Control of the mean nearest-neighbour distance of AlGa3O6 (R3) through the biaxial strain in the (0001) plane

At which biaxial strain in the (0001) plane does the mean nearest-neighbour distance of AlGa3O6 (R3) come to 1.9064 Å, within 0.0030 Å? We answered this with MACE-MPA-0 calculations in MACE. Only -3, -1.5, 0, +1.5 and +3 % are available as settings for the runs.

The first run, at 0 %, gives 1.9223 Å. It is known that stretching a crystal usually moves its atoms apart. The result so far was too high, so the next setting was -1.5 %. This gave 1.9067 Å. With 1.9067 Å at -1.5 %, the target is met after two runs.